We wish to determine the biaxial strain in the (001) plane for which Li5PS4Cl2 (Amm2) has an in-plane stress of -0.30 GPa, allowing a tolerance of 0.07 GPa. Each trial is a calculation with PBEsol, carried out in Quantum ESPRESSO. Calculations are available only at the following settings: -1, -0.5, +0.5 and +1 %.

At +0.5 %, the initial run gives 0.33 GPa. We know from physics that more stretching needs more tensile stress. With the present value too high, the appropriate next setting is -1 %, and the calculation there gives -0.70 GPa.

A linear estimate from the last two results places the target near -0.42 %. We therefore run at -0.5 %, the nearest setting available, and obtain -0.34 GPa. This meets the target: at -0.5 % the value is -0.34 GPa, which agrees with -0.30 GPa within the tolerance. In all, three runs were needed.